Search over biaxial strain in the (0001) plane for a chosen density of Zn2PCl (P3m1)

The target was a density of 3.762 g/cm³ for Zn2PCl (P3m1), within 0.006 g/cm³, reached by varying the biaxial strain in the (0001) plane. The calculations used PBE+D3(BJ) in Quantum ESPRESSO. Runs were possible only at -0.75, 0, +0.75 and +1.5 %.

At 0 %, the first run gave 3.721 g/cm³. It is known that stretching a crystal usually lowers its density. Because the current value was too low, −0.75 % was chosen next. It gave 3.764 g/cm³. This was within the tolerance, and the search for 3.762 g/cm³ ended after two runs.